At which biaxial strain in the (0001) plane does the density of MnTe (NiAs type) reach 6.96 g/cm³, within 0.01 g/cm³? We answer this with LDA calculations in CP2K 2026.2. Calculations are available only at -2, -1, 0, +1 and +2 %.

The run at 0 % returns 7.04 g/cm³.

The result so far is too high. Given that stretching a crystal usually lowers its density, +1 % is run next and yields 6.97 g/cm³. This satisfies the tolerance, and the search is complete after two runs.